Among 8 crystals of space group R-3m that contain chlorine, find one with a minimum direct gap of 1.86 eV to within 0.10 eV. Each candidate needs its own PBE calculation in GPAW.

Each candidate's mean nearest-neighbour distance is already known from earlier work. Here they are.

<table>
<tr><th>candidate</th><th>mean nearest-neighbour distance (Å)</th></tr>
<tr><td>SrMgCl4</td><td>2.7102</td></tr>
<tr><td>Li4AsCl</td><td>2.5279</td></tr>
<tr><td>Mn2PCl</td><td>2.5132</td></tr>
<tr><td>BaCaCl2F2</td><td>2.7488</td></tr>
<tr><td>Cs2ClF</td><td>3.2196</td></tr>
<tr><td>Sr2NCl</td><td>2.7638</td></tr>
<tr><td>Li4NCl</td><td>2.1001</td></tr>
<tr><td>Li4PCl</td><td>2.4611</td></tr>
</table>

Earlier work on crystals of space group R-3m that contain chlorine helps here. In those crystals, the minimum direct gap mostly rises as the mean nearest-neighbour distance rises. So we pick candidates accordingly. Start with Cs2ClF. The calculated minimum direct gap is 4.94 eV. That is too high. So we pick a crystal with a smaller mean nearest-neighbour distance: SrMgCl4, whose mean nearest-neighbour distance is 2.7102 Å. It gives 4.33 eV. The result is above the target. We move to Li4NCl, with a smaller mean nearest-neighbour distance of 2.1001 Å. Its result is 1.80 eV. That matches 1.86 eV. The search ends after three runs.